Which of 14 crystals of three elements has a band gap of 4.915 eV, within 0.100 eV? We calculate the band gap with CAM-B3LYP in VASP 6.6.1, one candidate at a time. The crystal structures come from an earlier relaxation with r2SCAN.

The table gives the known mean atomic mass of each candidate.

| candidate | structure | mean atomic mass (u) |
|---|---|---|
| YAgS2 | P3m1 | 65.22 |
| Zn2CdO3 | Cmc2_1 | 48.53 |
| ZnCd2O3 | Cmc2_1 | 56.37 |
| Al3Sb2As | Imm2 | 66.56 |
| Hf2N2O | I4/mmm | 80.20 |
| Bi2SeO2 | I4/mmm | 105.79 |
| AlGa3P4 | P-43m | 45.01 |
| Zr2N2O | I4/mmm | 45.29 |
| Ga3Sb2As | Imm2 | 87.94 |
| YAgTe2 | P3m1 | 112.99 |
| PbTiO3 | P2_1/m | 60.61 |
| Ga3AlAs4 | P-43m | 66.98 |
| Cd5HgTe6 | P31m | 127.35 |
| Sb2SeO2 | I4/mmm | 70.90 |

In crystals of three elements, a higher mean atomic mass usually comes with a smaller band gap, according to earlier results. The search relies on this.

For ZnCd2O3, the first candidate, the calculation gives 4.322 eV. Since the value is too low, we choose AlGa3P4, whose mean atomic mass is lower at 45.01 u. Its result is 4.951 eV. This is the crystal sought. The search takes two runs in all.